We want the biaxial strain in the (0001) plane that brings the density of ZrHfC2 (R-3m) to 9.118 g/cm³, give or take 0.020 g/cm³. Calculations with PBE, run in the unnamed plane-wave code, are used to find it. Only 0, +1, +2 and +3 % are on offer as run settings.

Starting at 0 %, the result is 9.516 g/cm³. +2 % was chosen next because stretching a crystal usually lowers its density and the last value was too high. It comes out at 9.246 g/cm³. By a linear estimate the target sits at about +2.9 %, so the next run is at the nearest available setting, +3 %. Result: 9.117 g/cm³. This meets the target of 9.118 g/cm³ to within the tolerance, and the search ends.